We look for the strain along [001] under uniaxial stress at which the volume per atom of YNbO4 (P2_1/c) reaches 13.23 Å³, within 0.01 Å³, using PBE in VASP. Any run has to use one of -2.4, -1.2, 0, +1.2 and +2.4 %.

At 0 %, the first result is 13.34 Å³. So far the result is too high. Given that stretching a crystal usually gives it more volume, -1.2 % is the natural next step, and it gives 13.29 Å³. A straight line through the last two runs reaches the target at about -2.6 %. The nearest available setting is -2.4 %, which gives 13.23 Å³. That is close enough to the target of 13.23 Å³, and the search stops here.